The task is to find, among 10 single layers, one with an effective electron mass of 0.47 mₑ, to within 0.01 mₑ. Each candidate is calculated separately with r2SCAN+D4 in VASP 6.6.1. Before these calculations, the structures had been relaxed with another method, r2SCAN+D3(BJ). For each candidate, the minimum direct gap is already known from previous calculations:

```
candidate  minimum direct gap (eV)
Cd3Br4Cl2                    4.164
MgCdH4O4                     3.303
GaIn3Se3S                    2.017
Ga4Se3S                      2.641
CdI2                         3.119
Sb4Te3Se3                    1.055
InSbS                        2.166
Bi3SbTe6                     1.319
CdCl2                        4.695
BiSbTeSe2                    1.349
```

For single layers, previous results suggest a simple guide: where the minimum direct gap is larger, the effective electron mass is mostly larger as well. The candidates are picked with this in mind.

For MgCdH4O4, the first candidate, the calculated effective electron mass is 0.55 mₑ. Since the result lies above the target, we turn to a crystal with a smaller minimum direct gap. This is Ga4Se3S, at 2.641 eV, and it gives 0.28 mₑ. A straight line through the last two results puts the target at a minimum direct gap of about 3.107 eV. Of the candidates left, CdI2 comes nearest (3.119 eV), and it gives 0.47 mₑ. That is within the tolerance of the target, and this crystal is the one we wanted.